The question was which of 13 films that contain lithium had a band gap of 3.88 eV, within 0.20 eV. We calculated the band gap one candidate at a time, with PBEsol in Quantum ESPRESSO.

Each candidate had a mean nearest-neighbour distance from previous calculations. These values are listed below.

```
candidate         crystal structure                     film  mean nearest-neighbour distance (Å)
Li4NiPdAs4(100)                C2/m                   12.6 Å                                2.513
LiAu3(111)               Cu3Au type                    6.9 Å                                2.792
Na3LiO2(111)                      –  13 Å, Li at the surface                                2.370
LiBr(001)                 rock salt                   13.5 Å                                2.646
LiAlF4(110)                   P-43m                    5.9 Å                                1.711
LiNiSeS(11-20)                 P3m1                    6.9 Å                                2.272
LiSiNO(100)                  Pca2_1                   13.0 Å                                1.701
LiAlO2(001)                P4_12_12                    9.4 Å                                1.767
Li2Cd3Au5(11-20)                  –   8 Å, Li at the surface                                2.775
LiNbO3(001)                    C2/c                   19.6 Å                                1.901
LiTiO2(001)                I4_1/amd                    8.4 Å                                1.999
LiAuSn2(10-10)                P-3m1                   11.3 Å                                2.667
LiCl(110)                 rock salt                   12.6 Å                                2.443
```

Earlier results for films that contain lithium showed a pattern. Those with a larger mean nearest-neighbour distance mostly had a smaller band gap. This guided the choice.

Li4NiPdAs4(100) was calculated first. The band gap was 0.00 eV. Too low. The next candidate needed a smaller mean nearest-neighbour distance. LiNbO3(001) had 1.901 Å and gave 2.77 eV. The result was below the target. We chose LiAlF4(110), whose mean nearest-neighbour distance was smaller at 1.711 Å. It gave 6.86 eV. A straight line through the last two results put the target at a mean nearest-neighbour distance of about 1.849 Å. Of the crystals left, LiAlO2(001) came nearest, with 1.767 Å. It gave 3.82 eV. This was the one. It met the target of 3.88 eV, and the search ended after four runs.